Finding the biaxial strain in the (010) plane that gives Sc2AlIn3N6 (P1) a target density

Question: at which biaxial strain in the (010) plane does the density of Sc2AlIn3N6 (P1) reach 5.181 g/cm³, within 0.006 g/cm³? We answer it with calculations using CHGNet 0.3.0 in the chgnet package. The available settings are -1.5, -0.75, 0, +0.75 and +1.5 %. There are no runs at any other setting.

At 0 %, the result is 5.153 g/cm³. The value so far is too low. Since stretching a crystal usually lowers its density, the next setting to try is −0.75 %, on the side that this points to. It gives 5.183 g/cm³. That meets the target of 5.181 g/cm³ within the tolerance, which ends the search. If we interpolate between runs, the value 5.181 g/cm³ falls at about −0.700 %.